Screening of crystals that contain phosphorus for a target formation energy

Which of 10 crystals that contain phosphorus has a formation energy of -0.1321 eV/atom, within 0.0100 eV/atom, is determined by calculating the formation energy for one candidate at a time with PBEsol+D3 in SIESTA 5.4.2. For each candidate, the mean nearest-neighbour distance has been obtained in earlier calculations. The values are as follows.

\begin{tabular}{lrr}
\hline
candidate & structure & mean nearest-neighbour distance (Å) \\
\hline
AsPTe3 & P2/m & 2.81 \\
Al6Sb2As3P & Pmm2 & 2.49 \\
Al5InP6 & P31m & 2.38 \\
AlIn4BiP4 & Cm & 2.52 \\
Ga6Sb2As3P & P1 & 2.45 \\
Ga3AsP2 & Imm2 & 2.37 \\
In6Sb2As3P & Pmm2 & 2.66 \\
Cd2PCl & P3m1 & 2.52 \\
Ga4InAs4P & Cm & 2.44 \\
In6SbAs3P2 & Cm & 2.60 \\
\hline
\end{tabular}

The choice is guided by earlier results for crystals that contain phosphorus, in which a larger mean nearest-neighbour distance mostly came with a higher formation energy.

1. For AlIn4BiP4, the first candidate, a formation energy of -0.1598 eV/atom is obtained.
2. As the last value lies below the target, In6SbAs3P2, with a larger mean nearest-neighbour distance of 2.60 Å, follows. It yields -0.1671 eV/atom.
3. Contrary to the rule of thumb, the value for In6SbAs3P2 lies further from the target. The mean nearest-neighbour distance is therefore not the only factor, and the search goes on. A larger mean nearest-neighbour distance is sought because the last value is too low. The candidate In6Sb2As3P (2.66 Å) is taken and gives -0.1279 eV/atom.

The target of -0.1321 eV/atom is met, so this is the crystal that was looked for.